The question is at which pressure the Young's modulus of Cs2AgBiBr6 (Fm-3m) reaches 39.26 GPa, within 0.70 GPa. It is answered by calculations with PBEsol in VASP. At settings other than 0, 1, 2 and 4 GPa, no runs could be done.

Starting at 0 GPa, one obtains 25.72 GPa.

The first run was made at one end of the available range of settings, and its value was too low. Only settings on one side therefore remain, and the next run, at 1 GPa, gives 29.85 GPa.

By a linear estimate based on the last two runs, the target lies at about 3.3 GPa. The next run is therefore at 4 GPa, with the result 39.54 GPa.

Since this value satisfies the tolerance, the search terminates after three runs.

The runs described above are listed below in the order in which they were carried out.

```
pressure (GPa)  Young's modulus (GPa)
0                               25.72
1                               29.85
4                               39.54
```